A search was made for the strain along [1-100] under uniaxial stress at which the density of GaSe (R3m) equals 5.010 g/cm³ to within 0.005 g/cm³, using r2SCAN+D3(BJ) as implemented in the unnamed plane-wave code. Calculations are available only at -2, -1, 0, +1 and +2 %, so the search is confined to these settings.

At 0 %, the initial run yields 5.033 g/cm³. Because stretching a crystal usually lowers its density, a result that is too high points to the side of the range where +2 % lies, and the run at that setting gave 4.981 g/cm³.

Drawing a straight line through the last two points suggests a setting of about +0.9 %. The calculation at +1 %, the nearest possible value, gives 5.007 g/cm³. This is close enough to the target of 5.010 g/cm³, and the search ended after three runs.